Using r2SCAN in GPAW, we calculate the effective hole mass of 10 crystals that contain gallium one at a time until one reaches 0.738 mₑ, within 0.050 mₑ. Before these calculations, we relax the crystal structures with PBEsol. From earlier calculations, each candidate has the following minimum direct gap:

<table>
<tr><th>candidate</th><th>minimum direct gap (eV)</th></tr>
<tr><td>AlGa2Sb3 (P3m1)</td><td>0.72</td></tr>
<tr><td>GaIn2BN4 (Pm)</td><td>1.08</td></tr>
<tr><td>Ga2O3 (R-3c)</td><td>3.70</td></tr>
<tr><td>Ga6SbAs2P3 (Cm)</td><td>0.74</td></tr>
<tr><td>KGaSe2 (I-42d)</td><td>2.34</td></tr>
<tr><td>AlGa2InAs4 (Pm)</td><td>1.04</td></tr>
<tr><td>Al3GaSb4 (I-42m)</td><td>1.38</td></tr>
<tr><td>Lu2AlGaO6 (R3)</td><td>4.21</td></tr>
<tr><td>ScGaN2 (R3m)</td><td>2.83</td></tr>
<tr><td>AlGa2As3 (P3m1)</td><td>1.31</td></tr>
</table>

The choice follows a trend seen in earlier results for crystals that contain gallium. Those with a larger minimum direct gap mostly have a larger effective hole mass. Our first choice, AlGa2As3, yields 0.162 mₑ. The result falls short, so we pick ScGaN2, whose minimum direct gap is larger at 2.83 eV. We obtain 0.824 mₑ. The last two results, on a straight line, place the target at a minimum direct gap near 2.63 eV. KGaSe2 lies closest with 2.34 eV and gives 0.595 mₑ. With a target of 0.738 mₑ, the results and the search rule bound the minimum direct gap below by 2.34 eV and above by 2.83 eV. No untried candidate lies within these bounds, so the search stops after three runs without a result. The closest result is that of ScGaN2, 0.824 mₑ.